**Searching films with (11-20) faces for a target surface energy**

We look among 10 films with (11-20) faces for a surface energy of 0.576 J/m² within 0.020 J/m², calculating one candidate after another with SevenNet-l3i5 in SevenNet 0.13.0.

The table lists the mean nearest-neighbour distance of every candidate, as known from earlier calculations.

```
candidate           crystal structure    film  mean nearest-neighbour distance (Å)
AlInTeC(11-20)                    R3m   7.2 Å                                2.223
CaClF(11-20)                 P6_3/mmc   9.8 Å                                2.446
LiAuSn(11-20)                P6_3/mmc   7.1 Å                                2.778
BaCd2BiSb(11-20)                 P3m1   4.9 Å                                3.022
La2CoCuO6(11-20)                  R-3   8.2 Å                                1.964
Al2AsP(11-20)                     R3m   6.0 Å                                2.377
W2MoN3(11-20)                   P-6m2   7.1 Å                                2.103
GaTlAsP(11-20)                    R3m   8.3 Å                                2.448
Al3In2As3P2(11-20)                R3m   8.2 Å                                2.453
LiGaTe2(11-20)                    R3m  11.0 Å                                2.600
```

For films with (11-20) faces, earlier results link a larger mean nearest-neighbour distance mostly to a lower surface energy. The next candidate is picked accordingly.

LiAuSn(11-20) comes first and yields 0.456 J/m².

The result is too low. Al3In2As3P2(11-20), with the smaller mean nearest-neighbour distance of 2.453 Å, follows and gives 0.582 J/m².

This crystal is therefore the answer, found after two runs.